Biaxial strain in the (001) plane and the birefringence of TeO2 (P4_32_12)

Calculations with PBE, performed in VASP, are used to determine the biaxial strain in the (001) plane at which TeO2 (P4_32_12) attains a birefringence of 0.1512, within 0.0020. Results may be obtained at -1.6, -0.8, 0, +0.8 and +1.6 %, but not at intermediate or other settings.

The search begins at -0.8 %, where the result is 0.1594.

With the value too high and the trend unknown, the next run is placed at +0.8 %, giving 0.1418.

A linear estimate from the last two runs places the target near -0.05 %. The closest available setting is 0 %, which gives 0.1512.

This satisfies the tolerance. In total the search comprised three runs.